# Control of the lattice parameter c of AuCl3 (P2_1/c) by the pressure

Which pressure gives AuCl3 (P2_1/c) a lattice parameter c of 6.023 Å, within 0.030 Å? Runs with r2SCAN+D3(BJ) in VASP settle the question. Calculations are available only at the following settings: 0, 2, 4 and 8 GPa.

The search begins at 0 GPa, with a result of 6.326 Å. It is known that pressure usually shortens the lattice parameters. As the value is too high, the search moves to 4 GPa and obtains 5.888 Å.

A straight line through the last two runs reaches the target at about 2.8 GPa. The nearest available setting, 2 GPa, gives 6.019 Å. That meets the target: at 2 GPa the value is 6.019 Å, after three runs.